Among 10 crystals of space group P31m that contain nitrogen, an elastic constant C12 of 98.9 GPa (tolerance 3.0 GPa) is sought. Each candidate is calculated in turn with PBEsol using VASP 6.6.1.

Earlier calculations give the formation energy of each candidate:

\begin{tabular}{lr}
\hline
candidate & formation energy (eV/atom) \\
\hline
Sc5AlN6 & -1.817 \\
AlGa3In2N6 & -0.539 \\
Al5GaP2N4 & -0.838 \\
Al2Ga3InN6 & -0.816 \\
In6As5N & -0.116 \\
Al6P5N & -0.657 \\
Sc2Al3InN6 & -1.252 \\
Y3Al2InN6 & -1.188 \\
Sc3Al2InN6 & -1.360 \\
Al5GaN6 & -1.369 \\
\hline
\end{tabular}

In earlier results for crystals of space group P31m that contain nitrogen, the elastic constant C12 is mostly lower when the formation energy is higher. This is used to choose the next candidate. For Al5GaP2N4, the first candidate, the elastic constant C12 comes out as 93.4 GPa. Since the value is below the target, a candidate with a lower formation energy follows: Y3Al2InN6, at -1.188 eV/atom. Result: 98.6 GPa. This crystal meets the criterion, so no further candidates are checked.